### A crystal with a chosen minimum direct gap among crystals of space group R-3m

The question is which of 11 crystals of space group R-3m has a minimum direct gap of 2.178 eV, to within 0.300 eV. We answer it with HSE06@PBE calculations in GPAW 26.7.0, one candidate at a time. All crystal structures are relaxed beforehand with PBE. We list the known mean atomic mass of all candidates below.

| candidate | mean atomic mass (u) |
|---|---|
| Zr3PtS8 | 60.44 |
| NaLiP2F12 | 19.99 |
| Cs4NbAlBr12 | 89.47 |
| Cs4NbInBr12 | 94.35 |
| BaC2 | 53.78 |
| YGaN2 | 46.66 |
| Cs4NbGaBr12 | 91.84 |
| TlSbTe2 | 145.34 |
| KNaF2 | 25.02 |
| BaHgO2 | 92.48 |
| SrCaO2 | 39.92 |

The choice follows a trend from earlier results for crystals of space group R-3m: those with a higher mean atomic mass mostly show a smaller minimum direct gap. A first calculation for KNaF2 gives 8.055 eV. Being above the target, this points to a crystal with a higher mean atomic mass, and Cs4NbInBr12, at 94.35 u, yields 2.048 eV. This crystal meets the requirement, and no further candidates need checking.